### Matching a target maximum zone-centre phonon frequency without LO shift within a set of crystals of three elements

The task is to find, among 11 crystals of three elements, a crystal with a maximum zone-centre phonon frequency without LO shift of 396.3 cm⁻¹ within 20.0 cm⁻¹. We calculate one candidate after another with PET-OMat-S, using UPET.

Each candidate's mean nearest-neighbour distance is known from earlier calculations. The values are as follows.

```
candidate,mean nearest-neighbour distance (Å)
Al3As8P3 (P-6),2.39
NiPtIr2 (Pmmm),2.64
Al3CoRu2 (Pmmm),2.54
Ge3Sn3N8 (P-6),1.92
TaCrN2 (P3m1),1.95
YAlN2 (P4/mmm),2.29
Li6SbN (P-6m2),2.25
Ga3AlAs4 (I-42m),2.49
VMoN2 (R-3m),2.10
ScAl5N6 (R3),1.92
SnAs2Se4 (I-4m2),2.70
```

Earlier results for crystals of three elements show that those with a larger mean nearest-neighbour distance mostly have a lower maximum zone-centre phonon frequency without LO shift. I use this to guide the choice.

The first candidate is YAlN2, and its maximum zone-centre phonon frequency without LO shift is 609.0 cm⁻¹. To bring the result down, we look for a crystal with a larger mean nearest-neighbour distance. Al3CoRu2, at 2.54 Å, gives 378.5 cm⁻¹. The result falls within the tolerance, so this is the crystal the search is after.